Among 8 crystals that contain gold, the aim was to find one with a density of 16.7 g/cm³ within 0.2 g/cm³. The density was calculated for one candidate at a time with MACE-MPA-0 in MACE.

The mean atomic mass was already known for every candidate and is listed below.

<table>
<tr><th>candidate</th><th>structure</th><th>mean atomic mass (u)</th></tr>
<tr><td>AuSn4</td><td>Ccce</td><td>134.36</td></tr>
<tr><td>AuS</td><td>rock salt</td><td>114.52</td></tr>
<tr><td>NbAu7</td><td>Im-3m</td><td>183.96</td></tr>
<tr><td>NiAu2Sn</td><td>F-43m</td><td>142.84</td></tr>
<tr><td>In3CuAg2Au9</td><td>P3m1</td><td>159.77</td></tr>
<tr><td>NdAuPb</td><td>P6_3mc</td><td>182.80</td></tr>
<tr><td>InAg2AuPd</td><td>R3m</td><td>126.79</td></tr>
<tr><td>Au2HgSnSe4</td><td>I-42m</td><td>128.64</td></tr>
</table>

Earlier results for crystals that contain gold had shown a tendency for those with a higher mean atomic mass to have a higher density as well, and the search made use of this.

The first candidate was InAg2AuPd, for which the density came out as 11.3 g/cm³. Since the value fell short of the target, the next candidate had a higher mean atomic mass. This was NdAuPb (182.80 u), which gave 11.5 g/cm³. The next candidate, NbAu7, was chosen for its higher mean atomic mass of 183.96 u, because the previous value was too low. It gave 16.6 g/cm³. This crystal was therefore the one sought, and the search ended.